We searched 14 crystals that contain titanium for a crystal whose density equals 9.14 g/cm³ to within 0.20 g/cm³, calculating one candidate at a time with LDA in SIESTA 5.4.2.

The table below lists the mean atomic mass, known in advance for each candidate.

| candidate | structure | mean atomic mass (u) |
|---|---|---|
| TiMo3S8 | Imm2 | 49 |
| TiMo3 | Immm | 84 |
| HfTi2N3 | C2/c | 53 |
| Ti2Sn | P6_3/mmc | 71 |
| Ti3TaSi4 | Pm | 55 |
| Sr3Ti2PbO9 | P4/mmm | 47 |
| TiCo2Mo | Cmmm | 65 |
| Ba2TiPbO6 | P4/mmm | 63 |
| TiAl3 | I4/mmm | 32 |
| Zr2TiWSi4 | Pm | 66 |
| TiAlMoC | P-3m1 | 46 |
| TiIr7 | Fm-3m | 174 |
| TiMoN2 | R3m | 43 |
| HfTiSi2 | Cmmm | 71 |

Candidates were selected using the trend found earlier for crystals that contain titanium: a higher mean atomic mass mostly came with a higher density.

A first calculation for Ti3TaSi4 yielded a density of 6.35 g/cm³.

As the last result was too low, the search moved to a higher mean atomic mass and took TiMo3 (84 u), giving 9.25 g/cm³.

With this result, the crystal that was looked for had been found.